# Matching a required minimum optical phonon frequency within crystals of space group Amm2

Which of 14 crystals of space group Amm2 has a minimum optical phonon frequency of 119.63 cm⁻¹, within 7.00 cm⁻¹? The minimum optical phonon frequency is calculated with PBE in the unnamed code, one candidate at a time.

Earlier calculations provide the bulk modulus listed below for each candidate.

<table>
<tr><th>candidate</th><th>bulk modulus (GPa)</th></tr>
<tr><td>Sr2NbBiO6</td><td>39.06</td></tr>
<tr><td>Si5Sn</td><td>74.75</td></tr>
<tr><td>VFeB2</td><td>264.58</td></tr>
<tr><td>Ba2ZrTiO6</td><td>122.94</td></tr>
<tr><td>MgZnSi4O10</td><td>172.17</td></tr>
<tr><td>Sr4In2PN</td><td>27.34</td></tr>
<tr><td>ScNb2VB4</td><td>218.24</td></tr>
<tr><td>Al4SbAsP2</td><td>67.86</td></tr>
<tr><td>Ga4SbAsP2</td><td>61.65</td></tr>
<tr><td>Al4AsP3</td><td>78.57</td></tr>
<tr><td>WMoSi3Ge</td><td>199.72</td></tr>
<tr><td>Al4SbAs2P</td><td>64.06</td></tr>
<tr><td>In4SbAsP2</td><td>49.17</td></tr>
<tr><td>W2Si3Ge</td><td>206.07</td></tr>
</table>

For crystals of space group Amm2, earlier results link a higher bulk modulus to a higher minimum optical phonon frequency in most cases. The choice follows this rule.

1. The search starts with Ga4SbAsP2, which gives 48.31 cm⁻¹.
2. The value falls short of the target, so the next candidate has a higher bulk modulus. Ba2ZrTiO6, at 122.94 GPa, gives 81.42 cm⁻¹.
3. Following a linear estimate, the target should lie at a bulk modulus of about 193.67 GPa. No remaining crystal is closer to this than WMoSi3Ge, at 199.72 GPa. Its result is 147.89 cm⁻¹.
4. Drawing a straight line through the two most recent results points to a bulk modulus of roughly 167.08 GPa. Among the candidates left, MgZnSi4O10 lies closest, at 172.17 GPa, and its calculation returned 118.27 cm⁻¹.

This meets the target within the tolerance, so the search ends here with this crystal.